For CoSn2 (I4/mcm), the biaxial strain in the (001) plane giving a volume per atom of 18.08 Å³ within 0.06 Å³ is sought by calculation (PBEsol, the unnamed code). Available settings for the runs: -1.5, 0, +1.5 and +3 %. No other values can be run.

Run 1, at -1.5 %, gives 17.39 Å³. With the value too low, 0 % is taken next, since stretching a crystal usually gives it more volume. Obtained: 17.74 Å³. Straight-line estimate: +1.5 %. Next run at the nearest available setting, +1.5 %. Result 18.11 Å³. The target was 18.08 Å³, and this result is within tolerance. Done.